Finding a crystal with a wanted work function among films with (0001) faces

We searched 10 films with (0001) faces for a work function of 4.4 eV within 0.1 eV, calculating one candidate at a time with PBE in VASP 6.6.1. Each candidate's mean nearest-neighbour distance, from earlier calculations:

```json
[
  {"candidate": "Ag(0001)", "crystal structure": "hcp", "film": "9.7 Å", "mean nearest-neighbour distance (Å)": 2.916},
  {"candidate": "In(0001)", "crystal structure": "P6_3/mmc", "film": "13.8 Å", "mean nearest-neighbour distance (Å)": 3.364},
  {"candidate": "Co2Rh(0001)", "crystal structure": "–", "film": "12 Å, Rh at the surface", "mean nearest-neighbour distance (Å)": 2.475},
  {"candidate": "In3Cu2(0001)", "crystal structure": "–", "film": "14 Å, Cu at the surface", "mean nearest-neighbour distance (Å)": 2.821},
  {"candidate": "In3Ni2(0001)", "crystal structure": "P-3m1", "film": "10.7 Å", "mean nearest-neighbour distance (Å)": 2.664},
  {"candidate": "Zn(0001)", "crystal structure": "hcp", "film": "4.9 Å", "mean nearest-neighbour distance (Å)": 2.633},
  {"candidate": "TaSi2(0001)", "crystal structure": "P6_222", "film": "8.8 Å", "mean nearest-neighbour distance (Å)": 2.598},
  {"candidate": "Sc3Cd(0001)", "crystal structure": "P6_3/mmc", "film": "10.4 Å", "mean nearest-neighbour distance (Å)": 3.133},
  {"candidate": "Tl3Cd2(0001)", "crystal structure": "–", "film": "14 Å, Cd at the surface", "mean nearest-neighbour distance (Å)": 3.374},
  {"candidate": "Nb2Mn(0001)", "crystal structure": "–", "film": "11 Å, Nb at the surface", "mean nearest-neighbour distance (Å)": 2.638}
]
```

The choice is guided by earlier results for films with (0001) faces: where the mean nearest-neighbour distance is larger, the work function is mostly smaller.

1. For Co2Rh(0001), the first candidate, the result is 5.2 eV.
2. Since the value is too high, we pick Ag(0001) with its larger mean nearest-neighbour distance (2.916 Å) and obtain 4.4 eV.

The result is within tolerance, so this is the crystal sought, and the search ends after two runs.